One candidate at a time, rVV10 calculations in Quantum ESPRESSO are used to find which of 8 crystals that contain tantalum reaches a density of states near the Fermi level of 0.892 states/eV per atom, to within 0.020 states/eV per atom. Geometries: relaxed earlier with r2SCAN.

For every candidate the mean atomic mass is known beforehand. It is given below.

```
candidate  structure  mean atomic mass (u)
TaWSi2          R-3m                   105
TaWSi2C4        P3m1                    59
TiTaSi2C4       P3m1                    42
Ta2CS       P6_3/mmc                   101
ZrHfTaSi          Pm                   120
TaIr2         P6_422                   188
TaRu2         P6_422                   128
TaMoSi2         R-3m                    83
```

In earlier results for crystals that contain tantalum, the density of states near the Fermi level is mostly higher where the mean atomic mass is higher. This was taken as a guide for the search among crystals that contain tantalum.

For TaRu2, taken first, the density of states near the Fermi level is found to be 1.234 states/eV per atom.

The value exceeds the target. A lower mean atomic mass is chosen, that of TaMoSi2 (83 u), giving 0.900 states/eV per atom.

With this result the search ends, since this crystal is the one being looked for.